For CuInS2 (I-42d), the biaxial strain in the (001) plane giving a strain normal to the plane of -1.2 % within 0.3 % is located with PET-MAD-S 1.6 calculations in UPET. The accessible settings are limited to -2, -1, +1 and +2 %.

A first run at +2 % gives -2.8 %. The value so far is too low. Since a crystal that is stretched in a plane usually gets thinner across it, the next setting is -1 %, which gives 1.5 %. A straight line through the last two runs reaches the target at about +0.9 %. The nearest available setting, +1 %, gives -1.3 %. This meets the target within tolerance, which ends the search.